The aim is to find, among 17 films that contain sulfur, a crystal with an ionisation energy of 5.354 eV, to within 0.080 eV. Each candidate is calculated in turn with PBEsol in Quantum ESPRESSO. I start from the mean nearest-neighbour distances of the candidates, which earlier calculations provide:

| candidate | crystal structure | film | mean nearest-neighbour distance (Å) |
|---|---|---|---|
| Pb4SeS3(11-20) | R-3m | 4.2 Å | 2.7086 |
| Cd5Se2S3(11-20) | R3m | 6.3 Å | 2.4999 |
| ZrSO(001) | P2_13 | 11.4 Å | 2.1768 |
| CdPbSeS(11-20) | R3m | 6.1 Å | 2.5999 |
| ZnCd2SeS2(010) | Imm2 | 18.2 Å | 2.3996 |
| CuAgS(010) | Pnma | 5.9 Å | 2.2356 |
| CdPbS2(10-10) | R-3m | 5.8 Å | 2.5607 |
| La2SO2(10-11) | P-3m1 | 9.3 Å | 2.4713 |
| Zr2SO3(100) | – | 10 Å, S at the surface | 2.1085 |
| ZnPbS2(11-20) | R3m | 5.8 Å | 2.3831 |
| Sc2SeSO(11-20) | P6_3mc | 3.6 Å | 2.2269 |
| BaZrS3(100) | Pnma | 10.6 Å | 2.5860 |
| Ca3SeS2(11-20) | P-6m2 | 10.0 Å | 2.7250 |
| Co2GeSeS2(001) | P2_1 | 11.1 Å | 2.2117 |
| CdS(110) | zinc blende | 6.2 Å | 2.4729 |
| ZnBe3Se2S2(11-20) | R3m | 3.6 Å | 2.0845 |
| CsKS(110) | half-Heusler | 5.5 Å | 3.1221 |

Within films that contain sulfur, earlier results link a larger mean nearest-neighbour distance to a lower ionisation energy in most cases. I let this steer the search.

I start with La2SO2(10-11), which gives 4.870 eV. That is too low, so I turn to a crystal with a smaller mean nearest-neighbour distance: ZnPbS2(11-20), at 2.3831 Å. It gives 5.417 eV. That puts it within the tolerance of the target, so this is the crystal sought, found after two runs.